At which biaxial strain in the (100) plane does FeAsS (P2_1/c) have a volume per atom of 14.265 Å³? Tolerance 0.030 Å³. Runs use PET-OMat-S in UPET. We can compute at -3, -2, -1 and 0 % and at no other settings.

First calculation at 0 % gives 14.478 Å³. So far the value is too high. We know that stretching a crystal usually gives it more volume. That points to −1 %, which gives 14.254 Å³. This is within the tolerance of the target. The search ends.